## Crystals that contain germanium: selection by effective hole mass

This report covers a search among 10 crystals that contain germanium for an effective hole mass of 1.47 mₑ within 0.06 mₑ. Each candidate is calculated separately with r2SCAN in VASP 6.6.1. Earlier calculations give the following values of minimum direct gap for the candidates.

\begin{tabular}{lr}
\hline
candidate & minimum direct gap (eV) \\
\hline
Sc2ZnGeO6 (P-6m2) & 0.54 \\
HfSi2GeO8 (Immm) & 3.28 \\
ZrHf2Ge2O10 (R3m) & 2.51 \\
YTaSiGeO8 (I-4m2) & 4.05 \\
Hf2GeSnO8 (Cmmm) & 2.65 \\
Hf4SiGeSn2O16 (P-4m2) & 3.97 \\
Si3Ge2O10 (Imm2) & 5.42 \\
ZrGe2S2O4 (P1) & 2.99 \\
GeSe2 (P6\_222) & 0.43 \\
YNbSiGeO8 (I-4m2) & 3.46 \\
\hline
\end{tabular}

Guiding rule, from earlier results for crystals that contain germanium: the minimum direct gap and the effective hole mass mostly rise together, so a larger minimum direct gap points to a larger effective hole mass. Starting with Sc2ZnGeO6, the calculated effective hole mass is 1.07 mₑ. Too low. Moving to a larger minimum direct gap, ZrHf2Ge2O10 (2.51 eV) is calculated and yields 1.07 mₑ. This is too low, so a crystal with a larger minimum direct gap is next: HfSi2GeO8, with 3.28 eV. It gives 1.51 mₑ. This is the crystal that was looked for, and the search ends.